Which strain along [111] under uniaxial stress gives ZrW2 (cubic Laves) a density of 14.01 g/cm³, within 0.01 g/cm³? We find out by calculation with PBEsol in GPAW. Only the settings -1.2, 0, +1.2 and +2.4 % are open to us.

At +2.4 %, the first run yields 13.88 g/cm³.

At this point the value is too low. A known fact helps here: stretching a crystal usually lowers its density. It points the search toward +1.2 %. The value for +1.2 % is 13.95 g/cm³.

The last two runs define a straight line. That line hits the target at roughly +0.2 %. The run at 0 %, the nearest setting, gives 14.02 g/cm³.

This meets the target within the tolerance. The search took three runs.

All runs so far are collected below in the order in which they were carried out.

| strain (%) | density (g/cm³) |
|---|---|
| 2.4 | 13.88 |
| 1.2 | 13.95 |
| 0 | 14.02 |